## Screening crystals of three elements by effective hole mass

Among 8 crystals of three elements, one with an effective hole mass of 0.915 mₑ to within 0.030 mₑ is sought. Each candidate in turn is calculated with rSCAN in VASP 6.6.1. Before these calculations, the structures were relaxed with r2SCAN+D3(BJ).

Earlier calculations give the band gap of each candidate, as listed below.

```json
[
  {"candidate": "MgSn5O6 (Pm)", "band gap (eV)": 0.77},
  {"candidate": "Sb4Se3S3 (P2_1/m)", "band gap (eV)": 1.00},
  {"candidate": "Bi6Te7Se2 (C2/m)", "band gap (eV)": 0.73},
  {"candidate": "Sc6Te7Se2 (C2/m)", "band gap (eV)": 0.93},
  {"candidate": "Sb6Te7Se2 (C2/m)", "band gap (eV)": 0.33},
  {"candidate": "Hf3Se5S (R3)", "band gap (eV)": 0.90},
  {"candidate": "Hf2TiS6 (C2/m)", "band gap (eV)": 0.68},
  {"candidate": "Hf2SnS6 (C2/m)", "band gap (eV)": 1.02}
]
```

For crystals of three elements, previous results indicate that the effective hole mass is mostly larger where the band gap is larger. The search uses this to select candidates. For Sb6Te7Se2, the first candidate, the calculated effective hole mass is 0.112 mₑ. The value falls short of the target, so the search moves to a larger band gap, taking Hf3Se5S (0.90 eV). Its result is 0.346 mₑ. To raise the value, a crystal with a larger band gap is needed. Hf2SnS6, with 1.02 eV, gives 0.927 mₑ. This crystal is therefore the one sought, and the search ends.